# The biaxial strain in the (100) plane at which Cd2SnO4 (Pbam) attains a chosen band gap

For Cd2SnO4 (Pbam), we searched for the biaxial strain in the (100) plane that brings the band gap to 0.39 eV, allowing a deviation of 0.01 eV, using PBEsol as implemented in the unnamed code. Runs are available at -2.4, -1.2, 0, +1.2 and +2.4 % and at no other settings.

Our first calculation was done at 0 %. It yields 0.48 eV. The result is above the target, but from one run the direction to take is unclear. A run at +1.2 % gives 0.44 eV. The linear estimate based on the last two runs is about +2.7 %. Running at +2.4 %, the nearest setting on offer, gives 0.40 eV. This is close enough to 0.39 eV to satisfy the tolerance, and the search stops at this point.